# Finding the right share of Si replaced by Ge for a target density of Si3N4 (P6_3/m)

Using PBEsol in the unnamed code, we search for the share of Si replaced by Ge that gives Si3N4 (P6_3/m) a density of 5.0 g/cm³, within a tolerance of 0.1 g/cm³. Only the settings 0, 33.3, 50, 83.3 and 100 % can actually be computed here.

The first run, at 0 %, gives 3.2 g/cm³.

We started at the edge of the range and landed too low. From here the search can only go one way, so we try 50 %. This gives 4.3 g/cm³.

Drawing a straight line through the last two results, we expect the target at about 82 %. At 83.3 %, the nearest setting we can use, the result is 5.0 g/cm³.

That is within the tolerance, so the search ends here after three runs.